Task: find the share of Zn replaced by Cd at which the density of Zn5Te2Se2S (Cm) reaches 5.305 g/cm³, within 0.010 g/cm³. Calculations with PBE in VASP answer this. Runs are possible only at 0, 20, 60, 80 and 100 %.

Starting at 100 % gives 5.325 g/cm³. The first run already used a setting at the end of the range, and its value came out too high. That leaves only the settings on one side of it, so the next run uses 60 %. It gives 5.300 g/cm³. With this result inside the tolerance, the search ends. It took two runs.